The question addressed by these PBE calculations in the unnamed plane-wave code is at which biaxial strain in the (001) plane the volume per atom of GaCuSe2 (I-42d) equals 22.83 Å³, within a tolerance of 0.06 Å³. Only the settings -1.5, 0, +1.5 and +3 % were available for the runs.

A first calculation at -1.5 % returns 22.34 Å³. At this point the result is too low. It is known that stretching a crystal usually gives it more volume. This points the search toward +1.5 %, where the value is 22.93 Å³. The target lies between the results at -1.5 % and +1.5 %, so the next run is at 0 %, between the two. It gives 22.64 Å³. Both neighbouring settings, 0 % and +1.5 %, miss the tolerance, although the target of 22.83 Å³ lies between their results. The search therefore reports +1.5 % as the closest, with 22.93 Å³. Interpolating linearly between the two results gives an estimate of about +1.0 %.